## Target bulk modulus within crystals of three elements

Target: a bulk modulus of 266.8 GPa, within 9.0 GPa, among 13 crystals of three elements. Calculations run one candidate at a time, with PBEsol in VASP 6.6.1.

Each candidate and its mean nearest-neighbour distance, computed earlier:

| candidate | mean nearest-neighbour distance (Å) |
|---|---|
| BPC2 (Pmm2) | 1.702 |
| InAlSb2 (R3m) | 2.707 |
| Al2CO (I-42d) | 1.928 |
| CsAlS2 (Fd-3m) | 2.690 |
| Cd3HgS4 (Cm) | 2.528 |
| CdHg5Te6 (P31m) | 2.819 |
| BiSb6As (R3m) | 2.847 |
| HfVN2 (P-6m2) | 2.121 |
| In6AsP5 (Cm) | 2.551 |
| CdCuO2 (P-4m2) | 2.020 |
| AlGaS3 (R3c) | 2.371 |
| Ti3Co4Pt (R-3m) | 2.397 |
| CaBe2N2 (P-3m1) | 1.879 |

In crystals of three elements, mean nearest-neighbour distance is a useful guide, since earlier results mostly pair a larger mean nearest-neighbour distance with a lower bulk modulus. The search begins with Cd3HgS4, whose bulk modulus is 61.1 GPa. To raise the result, the next crystal has a smaller mean nearest-neighbour distance: CaBe2N2, at 1.879 Å. Its calculation gives 164.8 GPa. Since the value is too low, BPC2 is tried next for its smaller mean nearest-neighbour distance of 1.702 Å. It gives 261.0 GPa. That matches the target of 266.8 GPa within the tolerance. Search done after three runs.